### A target shear modulus among crystals of space group R-3m

The question is which of 11 crystals of space group R-3m reaches a shear modulus of 77.2 GPa, with a tolerance of 4.0 GPa. MACE-MPA-0 calculations in MACE 0.3.16 test one candidate at a time. Earlier calculations supply the mean nearest-neighbour distance for all candidates, which are listed here.

```
candidate   mean nearest-neighbour distance (Å)
Ge5SnN8                                    1.97
Mn2GaCo4Si                                 2.41
SrPbSe2                                    3.14
CoNi4Si10                                  2.33
Y2ScInN4                                   2.37
CaLaPO                                     2.50
Mn2GaTlNi4                                 2.48
Y4AlN5                                     2.36
Th2Zn17                                    2.66
ScNbC2                                     2.27
Ba2HfNbO6                                  2.26
```

Earlier results for crystals of space group R-3m show that those with a larger mean nearest-neighbour distance mostly have a lower shear modulus, and this guides the choice. The first calculation, for Y2ScInN4, gives 105.8 GPa. That is too high, so a crystal with a larger mean nearest-neighbour distance comes next: CaLaPO, with 2.50 Å. It gives 31.3 GPa. Linear estimate from the last two results: a mean nearest-neighbour distance of about 2.42 Å. The closest remaining candidate is Mn2GaCo4Si, at 2.41 Å, giving 101.1 GPa. A linear estimate puts the target near a mean nearest-neighbour distance of 2.44 Å, so Mn2GaTlNi4, the nearest remaining at 2.48 Å, comes next. The result is 38.3 GPa. No untried candidate has a mean nearest-neighbour distance between 2.41 Å and 2.48 Å, which is where the results so far and the search rule put the wanted crystal. The search therefore stops. Its closest result was 101.1 GPa, for Mn2GaCo4Si.